The question is which of 16 crystals of space group Cm reaches a maximum zone-centre phonon frequency without LO shift of 704.13 cm⁻¹ to within 20.00 cm⁻¹. Candidates are calculated one after another with PET-OMAD-S+D3(BJ) in UPET 0.3.1. The table below lists the bulk modulus of each candidate, taken from earlier calculations.

```
candidate   bulk modulus (GPa)
Al5GaP4N2                  107
AlGaInSb3                   52
Al5GaAs2P4                  82
YBi2SbS6                    43
AlGaInP3                    80
Ga5SbAs4                    65
WMo2Se4S2                   74
Al5GaSb2P4                  73
AlGaInAs3                   66
Al4GaP5                     87
AlGa7As5P3                  75
Al2Ga3InN6                 182
Al6SbAsP4                   79
AlGaInN3                   174
Sc2AlInN4                  204
YAl2In2N5                  152
```

For crystals of space group Cm, previous results show that the maximum zone-centre phonon frequency without LO shift is mostly higher where the bulk modulus is higher. The next candidate is chosen with this in mind. AlGaInAs3 is calculated first, giving a maximum zone-centre phonon frequency without LO shift of 355.14 cm⁻¹. Below target. Next: AlGaInN3, higher bulk modulus (174 GPa). Result: 702.83 cm⁻¹. That identifies the crystal in question, and the search stops here.